Goal: find the share of Ge replaced by C that gives Si3Ge (R3m) a density of states near the Fermi level of 0.10 states/eV per atom, to within 0.01 states/eV per atom. Method: PBEsol in VASP. The available settings are 25, 50, 75 and 100 %. No other values can be run.

The search begins at 75 %, where the value is 0.13 states/eV per atom. This is too high. One run does not show which way to go. So a second run is made at 50 %. It gives 0.10 states/eV per atom. The tolerance is met, and no further run is needed.